Which of 14 crystals of space group P3m1 that contain selenium has a maximum zone-centre phonon frequency without LO shift of 114 cm⁻¹, within 10 cm⁻¹? The maximum zone-centre phonon frequency without LO shift is calculated for one candidate at a time, with PET-OMat-S in UPET 0.3.1. The mean nearest-neighbour distance of every candidate is known from earlier calculations. We list them below.

```
candidate     mean nearest-neighbour distance (Å)
Pb2TeSe                                      3.03
Ba3SiSe                                      3.27
Zn2BeSeS2                                    2.29
Cd2SnTeSe2                                   2.93
Mg3Zn5SeS7                                   2.39
CoCuSe2                                      2.33
BeCd5Te4Se2                                  2.69
Mg2Pb2SeS3                                   2.62
ZnSn2Te2Se                                   2.86
Co2Pd2Te2SeS                                 2.54
Hg8Te3SeS4                                   2.65
GaCuSeS                                      2.33
ZnCd5Te4Se2                                  2.74
Pb8Te3Se4S                                   3.00
```

Earlier results for crystals of space group P3m1 that contain selenium show a trend. Those with a larger mean nearest-neighbour distance mostly have a lower maximum zone-centre phonon frequency without LO shift. We use this to guide the choice.

Hg8Te3SeS4 is the first candidate. It gives 230 cm⁻¹.

The result is above the target. The next choice is Cd2SnTeSe2, with a larger mean nearest-neighbour distance of 2.93 Å. It gives 146 cm⁻¹.

Joining the last two results by a straight line points to a mean nearest-neighbour distance near 3.04 Å. Pb2TeSe is nearest among those left, with 3.03 Å, and gives 113 cm⁻¹.

This crystal meets the target. The search took three runs.